Solution: choosing the strain along [0001] under uniaxial stress that gives ScTe (NiAs type) its wanted uniaxial stress

Sought is the strain along [0001] under uniaxial stress that brings the uniaxial stress of ScTe (NiAs type) to -0.679 GPa, to within 0.100 GPa, as calculated with PBEsol in the unnamed code. Only the following settings are available: -2.4, -1.2, +1.2 and +2.4 %.

The first run, at +2.4 %, gives 1.323 GPa. Here the value is too high. It is known that more stretching needs more tensile stress, so -1.2 % is chosen next. The run gives -0.634 GPa. Here the result meets the target of -0.679 GPa within the tolerance, and the search is finished.